# Target volume per atom: a search among crystals that contain iron

The aim is to find, among 14 crystals that contain iron, one with a volume per atom of 10.19 Å³ within 0.20 Å³. Candidates are calculated one by one using PBEsol in VASP. For all candidates, the mean atomic mass is available in advance:

```
candidate    structure  mean atomic mass (u)
LaFeRu2O6           R3                 49.29
Sr3Fe2Br2O5     I4/mmm                 51.20
FeCo3Ni4B4        Amm2                 42.55
Fe3CoNi            R3m                 57.03
Fe4Co2SiGe       P-4m2                 55.25
Fe2CoPt5        P4/mmm                143.25
Fe2CoPt2Ru3       Pmm2                108.00
Cr2FeRuN        P4/mmm                 54.98
ScFe3B2         P6/mmm                 39.02
MnFe6Pd         P4/mmm                 62.05
FeNiBi2O6           R3                 62.85
Fe2Co3Ni          Pmm2                 57.86
MnFeB2          P2_1/m                 33.10
Fe3CoNi8          Pmmm                 58.00
```

The choice of candidate is guided by earlier results for crystals that contain iron: in these, the mean atomic mass and volume per atom mostly rise together, so a higher mean atomic mass points to a larger volume per atom. First, Fe2CoPt5 is calculated, giving 13.80 Å³. Since the value is too high, Fe2CoPt2Ru3 is tried next because of its lower mean atomic mass of 108.00 u. Its result is 12.89 Å³. As the value exceeds the target, a crystal with a lower mean atomic mass is chosen next. This is FeNiBi2O6, at 62.85 u, and the result is 11.31 Å³. Too high. The next choice is Sr3Fe2Br2O5, whose mean atomic mass of 51.20 u is lower, and it yields 16.22 Å³. The rule of thumb fails for Sr3Fe2Br2O5, whose result lies further from the target. The mean atomic mass alone does not decide the outcome, and the search carries on. As the value exceeds the target, a crystal with a lower mean atomic mass is chosen next. This is ScFe3B2, at 39.02 u, and the result is 10.26 Å³. As this falls within the tolerance, the search ends with this crystal after five runs.